Using r2SCAN in VASP 6.6.1, we search for the biaxial strain in the (0001) plane at which the band gap of BiOF (R-3m) equals 3.391 eV within 0.005 eV. The crystal structures were relaxed beforehand with PBEsol. Runs are possible only at -3.6, -2.4, -1.2 and 0 %.

The first result, at 0 %, is 3.429 eV. Result of the first run: too high, at the end of the range of settings. The search therefore continues on the one remaining side, with -2.4 %, which gives 3.363 eV. A straight line through the last two results meets the target at about -1.4 %, so we run at the nearest available setting, -1.2 %, and get 3.394 eV. This is close enough to the target, and the search ends after three runs.